The task is to determine the biaxial strain in the (0001) plane that brings the volume per atom of Ag (hcp) to 17.586 Å³ ± 0.030 Å³, by calculations with PBE in VASP. The accessible settings are limited to -1.5, -0.75, 0, +0.75 and +1.5 %.

The search begins at 0 %, which gives 17.890 Å³. The value so far is too high. Since stretching a crystal usually gives it more volume, the next setting is -0.75 %. It gives 17.735 Å³. The last two runs, joined by a straight line, meet the target near -1.47 %. Of the available settings, -1.5 % is closest. It gives 17.576 Å³. With the target at 17.586 Å³, the result falls within the tolerance. The search therefore stops.